Finding a crystal with a given band gap among crystals that contain oxygen

Among 11 crystals that contain oxygen, we looked for one with a band gap of 1.9 eV, allowing 0.2 eV, and evaluated the candidates one by one with r2SCAN in the unnamed code.

The table gives the known mean atomic mass of every candidate.

| candidate | structure | mean atomic mass (u) |
|---|---|---|
| ZrO2 | P4_2/mnm | 41.07 |
| SiO2 | rutile | 20.03 |
| Ca2SeO | P4/mmm | 43.78 |
| SnO2 | fluorite | 50.24 |
| AlO3 | I4/mmm | 18.74 |
| AgNO3 | R3c | 33.97 |
| CaO | NiAs type | 28.04 |
| GdO | P4mm | 86.62 |
| SnSiO4 | Cmmm | 35.13 |
| Ti3SnO8 | Cmmm | 32.53 |
| HfCdO3 | cubic perovskite | 67.78 |

In earlier results for crystals that contain oxygen, the band gap was mostly smaller where the mean atomic mass was higher. The search uses this as a guide.

A first calculation for CaO yields a band gap of 4.4 eV. This is too high, so we turned to a crystal with a higher mean atomic mass: SnO2, whose mean atomic mass is 50.24 u, gives 0.8 eV. The last two results, taken on a straight line, call for a mean atomic mass near 43.46 u, and the best match remaining, Ca2SeO with 43.78 u, gives 2.5 eV. Taken together, the results so far and the rule guiding the search place the wanted crystal at a mean atomic mass between 43.78 u and 50.24 u, but none of the remaining untried candidates falls in that range. The closest result was that of Ca2SeO, at 2.5 eV, so the search ends here after three runs without a match.